Tuning the mean nearest-neighbour distance of SnPb2SeS2 (Imm2) through the strain along [100] under uniaxial stress

Using PET-MAD-S 1.6 in UPET, we search for the strain along [100] under uniaxial stress that gives SnPb2SeS2 (Imm2) a mean nearest-neighbour distance of 2.9395 Å, within 0.0010 Å. The choice is limited to -2, -1, 0, +1 and +2 %, because runs were possible only at these settings.

We start at 0 %, which gives 2.9541 Å. Up to this point the value was too high. It is known that stretching a crystal usually moves its atoms apart, so the search moved to -1 % and obtained 2.9480 Å.

A linear estimate from the last two runs puts the target at about -2.4 %, so the next run is at -2 %, the nearest setting available. It gives 2.9396 Å. The difference from the target is within the tolerance, and the search was complete after three runs.